Among 10 sheets that contain sulfur, we looked for a crystal with an electron affinity of 4.862 eV, within 0.080 eV. Each candidate was calculated separately with rVV10 in Quantum ESPRESSO.

We started from the band gap of the candidates, which earlier calculations had already provided, as given below.

```
candidate                          form  band gap (eV)
Ge2SeS                     single layer           1.42
GeSnBi4S8                  single layer           0.70
HfS2                           2 layers           0.75
PtGeSe2S2                      2 layers           0.88
Sb2S3                      single layer           0.76
InS        turned 180°, S over a hollow           1.01
MoS2                           4 layers           0.96
GeS                            3 layers           1.50
SnS                            2 layers           1.22
Bi2S3                      single layer           1.09
```

For sheets that contain sulfur, earlier results had shown that the band gap and the electron affinity mostly moved in opposite directions, with a larger band gap giving a smaller electron affinity. We relied on this when choosing.

1. First, HfS2 was calculated, giving an electron affinity of 5.991 eV.
2. Since the value was too high, the next candidate had a larger band gap. This was SnS, with a band gap of 1.22 eV, and it gave 3.528 eV.
3. A linear estimate based on the last two results gave a band gap of about 0.97 eV. MoS2, with 0.96 eV, came nearest of the candidates left and gave 4.548 eV.
4. The last two results, joined by a straight line, suggested a band gap of about 0.88 eV. The next run was therefore for PtGeSe2S2, at 0.88 eV, and gave 4.998 eV.

The search ended without a match. From the results so far and the rule that guided the search, the wanted crystal was expected to have a band gap between 0.88 eV and 0.96 eV, but none of the untried candidates fell in that range. The closest result was that of PtGeSe2S2, at 4.998 eV.